Which of 11 crystals of space group P-6m2 that contain sulfur has a minimum direct gap of 1.529 eV, to within 0.040 eV? The minimum direct gap is calculated with r2SCAN+rVV10 in the unnamed code, one candidate at a time. The volume per atom of every candidate is already known from earlier calculations. The values are these.

```
candidate  volume per atom (Å³)
GaTlSeS                  25.892
Ga2SeS                   23.084
WMoS4                    18.096
CrMoS4                   17.174
ZnSnS2                   27.238
ZnPbS2                   27.689
WMo3S8                   18.084
La2BeSb2S                34.268
InS                      26.321
GaInSeS                  25.374
W3MoS8                   18.111
```

Earlier results for crystals of space group P-6m2 that contain sulfur show that those with a larger volume per atom mostly have a smaller minimum direct gap. This guides the choice here, though the rule is drawn from crystals of space group P-6m2 that contain sulfur only.

First candidate: ZnSnS2. It gives 1.060 eV. Too low. The next candidate should have a smaller volume per atom, so W3MoS8 (18.111 Å³) is tried. It gives 1.549 eV. This is the crystal in question, and the search ends.